**Searching among crystals that contain calcium for a chosen formation energy**

Here 13 crystals that contain calcium are screened for a formation energy of −2.24 eV/atom, within 0.10 eV/atom. The formation energy of each candidate is computed separately with PBE in GPAW 26.7.0.

For each candidate, the volume per atom is available from earlier calculations. The table that follows gives these values.

| candidate | structure | volume per atom (Å³) |
|---|---|---|
| BaCa2F6 | Immm | 16.100 |
| CaMgSi | Pnma | 22.934 |
| Ba3CaMn4O12 | P-3m1 | 12.824 |
| CaMg3F8 | Pm-3m | 11.299 |
| Ca2NF | P-3m1 | 16.046 |
| CaLi2Si | P4/mmm | 21.003 |
| CaTiBePb2 | P4/nmm | 23.614 |
| K2Ca2BiAs | P4mm | 37.718 |
| BaSrCaMgSn2O8 | P3m1 | 15.518 |
| CaLi4CdSi2 | R-3m | 17.302 |
| Ca2InGe | Fmmm | 26.080 |
| CaTe | rock salt | 32.732 |
| CaLuAl4Ge4 | P2/m | 21.192 |

Within crystals that contain calcium, earlier results show a trend. Those whose volume per atom is larger mostly have a formation energy that is higher. This trend guides which candidate is taken next. The first candidate is CaTe. Its formation energy comes out as −1.64 eV/atom. Since the result lies above the target, a crystal with a smaller volume per atom is taken next: Ca2InGe, at 26.080 Å³, which gives −0.51 eV/atom. Contrary to expectation, Ca2InGe lies further from the target. This shows that the volume per atom alone does not decide the outcome. Since the result lies above the target, a crystal with a smaller volume per atom is taken next: Ca2NF, at 16.046 Å³, which gives −1.91 eV/atom. A straight line through the last two results puts the target at a volume per atom of about 13.681 Å³. Of the crystals left, Ba3CaMn4O12 comes nearest (12.824 Å³) and gives −2.18 eV/atom. This value is within the tolerance. The search thus ends after four runs with this crystal.